The density of YSc6InN8 (Pmm2) and the biaxial strain in the (001) plane needed to hit the target

My goal was a density of 5.02 g/cm³ for YSc6InN8 (Pmm2), within 0.01 g/cm³, by adjusting the biaxial strain in the (001) plane. I did the calculations in MACE 0.3.16 at the MACE-MPA-0 level. Of all the settings, only -0.75, 0, +0.75 and +1.5 % are open to me for runs.

Starting at +0.75 %, I got a value of 4.96 g/cm³.

The last result was too low, and since stretching a crystal usually lowers its density, 0 % was the sensible next setting. That run gave 5.02 g/cm³. Close enough to the target, so I stopped here.